## Adjusting biaxial strain in the (11-20) plane to obtain a given volume per atom for AuSn (NiAs type)

Using Quantum ESPRESSO 7.5 with WC, I determine at which biaxial strain in the (11-20) plane the volume per atom of AuSn (NiAs type) is 22.08 Å³, to within 0.04 Å³. The set of settings I can compute is fixed to -4.5, -3, -1.5 and 0 %, and no other setting can be checked.

My first calculation is at 0 %, with a result of 22.61 Å³.

So far the value is too high. It is known that stretching a crystal usually gives it more volume. I therefore choose -3 % as the next setting and obtain 22.07 Å³. This is close enough to 22.08 Å³, so no further run is needed.